### Which shear strain between [110] and [001] gives BaSnO3 (cubic perovskite) the wanted maximum zone-centre phonon frequency without LO shift

Here is how I found the shear strain between [110] and [001] at which BaSnO3 (cubic perovskite) has a maximum zone-centre phonon frequency without LO shift of 571.25 cm⁻¹, to within 0.40 cm⁻¹. All runs were done with SevenNet-l3i5 in SevenNet. Runs are possible only at 0, +1.5, +3 and +4.5 %, so that is the set of settings to choose from.

The first setting was 0 %, with a result of 565.41 cm⁻¹. Since the starting run sat at the extreme end of the range and its result was already too low, the search could only move the other way. I tried +1.5 % next and got 568.47 cm⁻¹. From a linear estimate based on the last two runs, the target should lie near +2.9 %, so I went to the nearest available setting, +3 %, and got 571.35 cm⁻¹. Since this lies within the tolerance, the search was complete after three runs.